# Search among crystals that contain silicon for a target effective hole mass

Among 14 crystals that contain silicon, we looked for an effective hole mass of 1.5 mₑ to within 0.1 mₑ, calculating one candidate at a time with AM05 in VASP. All calculations started from structures that had been relaxed with PBEsol.

Each candidate's minimum direct gap had been calculated earlier. These values are given below.

<table>
<tr><th>candidate</th><th>minimum direct gap (eV)</th></tr>
<tr><td>TiSiC2 (P6_3mc)</td><td>0.993</td></tr>
<tr><td>Si5GeN8 (Pm)</td><td>4.131</td></tr>
<tr><td>SiGeSn2O6 (R3)</td><td>3.130</td></tr>
<tr><td>HfSiSn2O8 (P3m1)</td><td>2.892</td></tr>
<tr><td>LuScSi2O7 (C2)</td><td>4.935</td></tr>
<tr><td>Hf3Si3N8 (R3)</td><td>2.734</td></tr>
<tr><td>TiSiSn2O8 (P3m1)</td><td>3.067</td></tr>
<tr><td>Si4PbC5 (I-4)</td><td>2.322</td></tr>
<tr><td>Si5GeN8 (Cc)</td><td>4.224</td></tr>
<tr><td>Si4GeC5 (I-4)</td><td>1.976</td></tr>
<tr><td>Si4SnC5 (I-4)</td><td>2.051</td></tr>
<tr><td>MgZnSi2N4 (Pc)</td><td>4.104</td></tr>
<tr><td>HfSi7C8 (P3m1)</td><td>1.245</td></tr>
<tr><td>HfSiC2 (P6_3mc)</td><td>1.050</td></tr>
</table>

Earlier results for crystals that contain silicon showed that those with a larger minimum direct gap mostly have a larger effective hole mass. This guided the choice of candidates. First calculated was TiSiC2, with an effective hole mass of 0.7 mₑ. The value was below the target. We moved to a larger minimum direct gap and took Si4GeC5 (1.976 eV), which gave 0.5 mₑ. For Si4GeC5, the value moved away from the target, which showed that the minimum direct gap was not the only factor. We carried on with the search. Since the result was too low, we chose SiGeSn2O6, with a larger minimum direct gap (3.130 eV). Its result was 0.5 mₑ. The result fell short of the target, so we went to Si5GeN8 (Cc), whose minimum direct gap of 4.224 eV is larger. It gave 1.4 mₑ. So this was the crystal in question, found after four runs.